Among 15 crystals that contain tantalum, we seek one whose density of states near the Fermi level equals 1.130 states/eV per atom within 0.020 states/eV per atom. The density of states near the Fermi level is computed with PBEsol in FLEUR, for a single candidate per run. The calculations used structures that had first been relaxed with r2SCAN. For every candidate, the mean atomic mass is known beforehand. It is given in the following table.

| candidate | structure | mean atomic mass (u) |
|---|---|---|
| Ta2Al5Cu | P4/mmm | 70 |
| TiTaWC | P-6m2 | 106 |
| Ta3In | P4/mmm | 164 |
| TiTa2WSi4 | Pmm2 | 88 |
| TaWC2 | P3m1 | 97 |
| Ta3NbMo4 | P4/mmm | 127 |
| TaMo | Cmmm | 138 |
| TiTaSi2Ge2 | F222 | 72 |
| Ti2TaMoSi4 | Pmm2 | 61 |
| Ta2NbRu4W | P4mm | 130 |
| Ta3Ru | Cmcm | 161 |
| TaSiGe | Fdd2 | 94 |
| Ta5W | Cmmm | 181 |
| Ta4Ru2N3 | C2/m | 108 |
| TaNi2Si2 | I4/mmm | 71 |

To guide the choice, we rely on a trend seen in earlier results for crystals that contain tantalum: where the mean atomic mass is higher, the density of states near the Fermi level is mostly higher as well.

1. We begin with Ta2NbRu4W. Result: 0.915 states/eV per atom.
2. The value falls short of the target. A candidate with a higher mean atomic mass is Ta3Ru (161 u), and its result is 0.496 states/eV per atom.
3. Ta3Ru does not follow the rule of thumb: its result lies further from the target. This shows that the mean atomic mass is not all that matters. The search continues. Since we are below the target, we move to a higher mean atomic mass. Ta5W, at 181 u, gives 1.133 states/eV per atom.

Hence this crystal is the one we set out to find, and the search ends.